## Searching crystals that contain cadmium for a wanted band gap

Suppose we want a crystal with a band gap of 1.742 eV, give or take 0.060 eV, among 11 crystals that contain cadmium. We calculate the band gap of the candidates one by one with optB88-vdW, using VASP 6.6.1. Keep in mind that a different method, r2SCAN, was used to relax the crystal structures before these calculations were done. We do not need to calculate the mean atomic mass, because it is already known for all candidates, and the table lists it.

| candidate | structure | mean atomic mass (u) |
|---|---|---|
| MgCdGeSnO6 | R3 | 42.40 |
| Zn2CdO3 | Cmc2_1 | 48.53 |
| Zn2Cd2TeS3 | R3m | 72.42 |
| ZnCdTe2 | Pmc2_1 | 108.25 |
| Mg2CdWTe6 | Imm2 | 111.05 |
| Cd4HgTe3Se2 | R3m | 119.10 |
| Cd3Se2S | Cc | 87.87 |
| BeCd3SeS3 | R3m | 65.17 |
| Mg2CdWSe6 | Imm2 | 81.87 |
| CdSe | zinc blende | 95.69 |
| CdCu2SnTe4 | I-42m | 108.58 |

A useful guide here comes from earlier results for crystals that contain cadmium. In these, a higher mean atomic mass is mostly found together with a smaller band gap, and we chose candidates accordingly.

1. The first candidate is Mg2CdWSe6, and its band gap comes out as 0.221 eV.
2. That is too low. The next candidate should have a lower mean atomic mass, so we choose MgCdGeSnO6, with 42.40 u, and obtain 1.717 eV.

With this result the crystal meets the requirement, and the search stops.